Task: find the biaxial strain in the (001) plane at which the density of La3Pt3Bi4 (I-43d) reaches 11.49 g/cm³, within 0.02 g/cm³. Calculations use r2SCAN in VASP. No settings other than -1, 0, +1 and +2 % can be run.

Run 1 at 0 %: 11.41 g/cm³. Status: the value is too low. It is known that stretching a crystal usually lowers its density. Setting -1 % lies on the side this indicates, and its result is 11.50 g/cm³. The search ends here, since the result is close enough to the target. Total: two runs.